Calculations at the PBEsol level in VASP 6.6.1 are used here to find at which pressure the lattice parameter a of Ge (diamond) equals 5.644 Å, within 0.005 Å. At present, the calculations can be carried out at 0, 1, 2 and 4 GPa only.

Starting at 0 GPa, the calculation gives 5.673 Å. The value so far is too high. Because pressure usually shortens the lattice parameters, the next run uses 1 GPa, which gives 5.645 Å. Being within the tolerance, this result concludes the search.